Which of 12 crystals that contain molybdenum has a minimum direct gap of 2.6 eV, within 0.1 eV? We calculate the minimum direct gap for one candidate at a time with vdW-DF-cx in SIESTA. Structure relaxation was done separately, with rev-vdW-DF2, before these runs.

Each candidate's mean atomic mass is already available. The table lists it.

```json
[
  {"candidate": "WMoTe2Se2 (P3m1)", "mean atomic mass (u)": 115},
  {"candidate": "W2Mo2Te7Se (P3m1)", "mean atomic mass (u)": 128},
  {"candidate": "WMo3Te6Se2 (Cm)", "mean atomic mass (u)": 116},
  {"candidate": "MoO3 (P2_1/m)", "mean atomic mass (u)": 36},
  {"candidate": "MoTeSe (P6_3mc)", "mean atomic mass (u)": 101},
  {"candidate": "WMoS4 (P-6m2)", "mean atomic mass (u)": 68},
  {"candidate": "MoO3 (Pnma)", "mean atomic mass (u)": 36},
  {"candidate": "Mo4Te7S (Cm)", "mean atomic mass (u)": 109},
  {"candidate": "MoS2 (P6_3/mmc)", "mean atomic mass (u)": 53},
  {"candidate": "WMoTe3S (Pmc2_1)", "mean atomic mass (u)": 116},
  {"candidate": "WMoTe4 (Cm)", "mean atomic mass (u)": 132},
  {"candidate": "WMoTe3Se (P3m1)", "mean atomic mass (u)": 124}
]
```

Earlier results for crystals that contain molybdenum show that those with a higher mean atomic mass mostly have a smaller minimum direct gap. This guides the choice of the next candidate.

The search begins with WMoTe4, which gives 1.0 eV.

We need a higher value and therefore a lower mean atomic mass. The next candidate, MoS2 (53 u), yields 1.7 eV.

The result falls short of the target. We pick a crystal with a lower mean atomic mass, MoO3 (P2_1/m) at 36 u, and obtain 2.6 eV.

The search ends with this crystal, which meets the target after three runs.